# Search over shear strain between [1-100] and [0001] for a prescribed mean nearest-neighbour distance of NbN (WC type)

The question addressed here is which shear strain between [1-100] and [0001] gives NbN (WC type) a mean nearest-neighbour distance of 2.2470 Å, with a tolerance of 0.0010 Å. The answer is obtained from CHGNet 0.3.0 calculations in the chgnet package. The set of admissible settings is restricted to 0, +0.75, +1.5 and +2.25 %.

An initial calculation at +2.25 % yields 2.2216 Å. With the first run placed at the limit of the range and its value below the target, the choice of direction is fixed. The workflow proceeds to +1.5 %, for which the result is 2.2293 Å. Fitting a straight line to the two most recent runs gives an estimate of about -0.22 %. The nearest setting that can be used is 0 %, where the result is 2.2473 Å. As this lies within the tolerance, the search terminates here.